### Determination of the pressure required for a given density of Au5Sn (R32)

We determine the pressure for which the density of Au5Sn (R32) comes to 16.6 g/cm³, within 0.1 g/cm³, by a sequence of calculations with r2SCAN in the unnamed plane-wave code. At settings other than 0, 5, 10, 15 and 20 GPa, no runs could be done.

At 20 GPa, the first calculation yields 18.6 g/cm³.

The current result is too high, and pressure raises the density. This fixes the side on which the next setting is chosen. At 15 GPa the calculation gives 18.1 g/cm³.

A linear estimate from the last two results places the target near 0.0 GPa. The run is made at 0 GPa, the closest available setting, and yields 16.6 g/cm³.

Since this value satisfies the tolerance, the search terminates after three runs.